Calculations with optB88-vdW in SIESTA 5.4.2 show at which strain along [001] under uniaxial stress the volume per atom of TiO2 (Pbcn) comes to 10.425 Å³, within 0.006 Å³. Only the settings -0.8, 0, +0.8 and +1.6 % are available for runs.

The search begins at 0 %, with a result of 10.442 Å³.

The current result is too high. Because stretching a crystal usually gives it more volume, the search turned to −0.8 %, which gave 10.412 Å³. The search ends without a match. The settings −0.8 % and 0 % are neighbours, and the target of 10.425 Å³ lies between their results. Neither result is within the tolerance. The closest is −0.8 %, with 10.412 Å³. A straight line between the two results reaches the target at about −0.45 %.